For YScSi2O7 (C2), the biaxial strain in the (100) plane is sought at which its minimum direct gap comes to 4.78 eV, within 0.01 eV, by means of PBEsol calculations performed with Quantum ESPRESSO 7.5. Calculations are available only at -0.8, 0, +0.8 and +1.6 %, so the answer can be given only in terms of these settings.

The first setting tried is -0.8 %, which gives 4.95 eV. With the first run at one end of the range producing a value that was too high, only settings lying on one side were left to examine. Of these, 0 % came next, and the result was 4.94 eV. The change went the right way without going far enough, so a run further along, at +0.8 %, follows. It gives 4.89 eV. Continuing in the same direction, since the last step did not go far enough, the next run at +1.6 % gives 4.79 eV. This falls within the tolerance around the target of 4.78 eV, so the search closes after four runs.